The aim here is to find at which shear strain between [11-20] and [1-100] the mean nearest-neighbour distance of InSb3S6 (R3m) comes to 2.599 Å, within 0.002 Å. I answer this with PET-OMAD-S+D3(BJ) calculations in UPET. Calculations can be carried out only at the following settings: 0, +2.25, +4.5 and +6.75 %.

I started the search at +2.25 %, which gave 2.627 Å. The result is too high, but one point cannot show the direction of change, so I added a run at 0 %. This gave 2.642 Å.

The last two runs, joined by a straight line, point to about +6.4 %. At +6.75 %, the closest available setting, I obtained 2.599 Å. This lies within the tolerance around the target of 2.599 Å, so I ended the search after three runs.